## A crystal with the target density among crystals that contain zirconium

The question is which of 14 crystals that contain zirconium reaches a density of 6.2 g/cm³ within 0.2 g/cm³. Each candidate gets its own PBE calculation in Quantum ESPRESSO. I already have the mean atomic mass for all candidates, as follows.

| candidate | structure | mean atomic mass (u) |
|---|---|---|
| CaZrBi2 | R-3m | 137 |
| ZrHf3Nb2N6 | P3m1 | 75 |
| ScZrTiTaO8 | I-4 | 41 |
| Zr3Sn3N8 | P-6 | 53 |
| SrZrFe4 | F-43m | 67 |
| ZrHfC2 | P4/mmm | 73 |
| ZrPbSeO2 | P4mm | 82 |
| Y2ZrZnO6 | P2_1/c | 43 |
| Zr3GeO8 | Amm2 | 40 |
| Y2ZrHgO6 | P2_1/c | 57 |
| LiZr2AlO6 | Pmm2 | 31 |
| BaCaZr2O6 | Cmmm | 46 |
| Zr3HfN4 | Pm-3m | 64 |
| ZrC | rock salt | 52 |

For crystals that contain zirconium, earlier results suggest that the density is mostly higher when the mean atomic mass is higher. I pick the next candidate with this in mind.

Starting with CaZrBi2, I obtain a density of 7.6 g/cm³.

Too high, so I move to a lower mean atomic mass and pick ZrPbSeO2 (82 u). The result is 6.8 g/cm³.

Drawing a straight line through the two most recent results, the target corresponds to a mean atomic mass of roughly 41 u. Of the candidates left, ScZrTiTaO8 (41 u) is nearest, and its result is 6.3 g/cm³.

The result for ScZrTiTaO8 is 6.3 g/cm³, which meets the target. In total I made three runs.